The task is to pick from 14 films with (100) faces the one whose ionisation energy is 2.9 eV, to within 0.1 eV. Each candidate in turn is calculated with PBEsol, using VASP. All crystal structures had been relaxed with r2SCAN before these calculations. The table below shows the band gap of each candidate, as found in earlier calculations.

```
candidate       crystal structure    film  band gap (eV)
Cd3Se2S(100)                I-4m2   4.3 Å          1.900
Al2GaInN4(100)                I-4  11.3 Å          0.456
Cs2PdI6(100)               I4/mmm  18.5 Å          0.540
CsCSN(100)                   Pnma  12.3 Å          4.189
P3N5(100)                    Imm2   5.2 Å          1.799
Al2PN(100)                  P-4m2  16.0 Å          0.607
Ca4P2O(100)                I4/mmm  11.3 Å          0.203
SiGeO4(100)                  Cmmm   9.2 Å          2.667
Sr2MgWO6(100)                I4/m  11.0 Å          1.836
Pb7SeS6(100)                 C2/m   8.6 Å          0.635
HfGeO4(100)                  Cmmm  12.9 Å          1.207
BaZrO3(100)                I4/mcm  11.9 Å          3.515
HfSnO4(100)                  Cmmm  13.4 Å          1.487
Al2B3As5(100)                  C2  16.5 Å          0.919
```

Earlier results for films with (100) faces link the two properties: a larger band gap usually means a higher ionisation energy. We use this to choose. The first candidate is Al2GaInN4(100). Its ionisation energy comes out as 4.9 eV. That is too high. So we take a crystal with a smaller band gap: Ca4P2O(100), at 0.203 eV. It gives 2.9 eV. The target was 2.9 eV, and this crystal meets it. We stop after two runs.